# Which of the crystals of space group P-3m1 has the wanted mean nearest-neighbour distance

Goal: a mean nearest-neighbour distance of 2.929 Å, with a tolerance of 0.030 Å. Candidates: 13 crystals of space group P-3m1. Method: rev-vdW-DF2 in VASP 6.6.1, one crystal per run.

Each candidate comes with a known mean atomic mass, as follows:

| candidate | mean atomic mass (u) |
|---|---|
| Lu2Ge2O5 | 64 |
| Cr2Ge2O5 | 37 |
| GaCBr | 54 |
| In4GeTe6S | 111 |
| Y2Ge2O5 | 45 |
| MoSeS | 69 |
| Pt2Bi2Te5 | 161 |
| HfPtSe2S2 | 99 |
| GeTeSe | 93 |
| SiSn3Se4S4 | 69 |
| PtWS4 | 85 |
| GeSb4Te7 | 121 |
| B2SbN3 | 31 |

Earlier results for crystals of space group P-3m1 show that a higher mean atomic mass mostly goes with a larger mean nearest-neighbour distance. This guides the choice.

Starting with HfPtSe2S2 gives 2.536 Å. The last result is below the target, so the search moves to a higher mean atomic mass. GeSb4Te7, with 121 u, gives 3.033 Å. The last two points suggest, on a straight line, a mean atomic mass of about 116 u. With 111 u, In4GeTe6S is the closest remaining choice, giving 2.911 Å. Done in three runs: this crystal is the one that was looked for.